## Tuning the electron affinity of AlP (zinc blende) by thickness of a film with (110) faces

For AlP (zinc blende), the thickness of a film with (110) faces is sought at which the electron affinity equals 4.53 eV within a tolerance of 0.03 eV. The electron affinity is calculated with PBE using VASP. Calculations are available only at 5.8, 9.7, 13.5 and 17.4 Å.

Initially, a run is made at 13.5 Å. It returns 4.62 eV. The value is too high, and one run alone does not indicate the direction of change. A second run at 9.7 Å is therefore made, giving 4.67 eV. The result moved the wrong way. A run at 17.4 Å, on the opposite side, gives 4.52 eV. This is within the tolerance of the target, and the search ends here.